For InN (wurtzite), the share of In replaced by Ga is sought at which the lattice parameter c equals 5.5917 Å, with a tolerance of 0.0300 Å. The values are obtained from calculations with r2SCAN in VASP. Results can be obtained at 0, 25, 50, 75 and 100 %, and at no other settings.

The first run, at 0 %, gives 5.7283 Å. The search began at the edge of the range of settings, where the computed value proved too high. All remaining candidates lie on a single side, and among them 25 % is examined next, with a result of 5.6088 Å. This value lies within the tolerance, and the search concludes.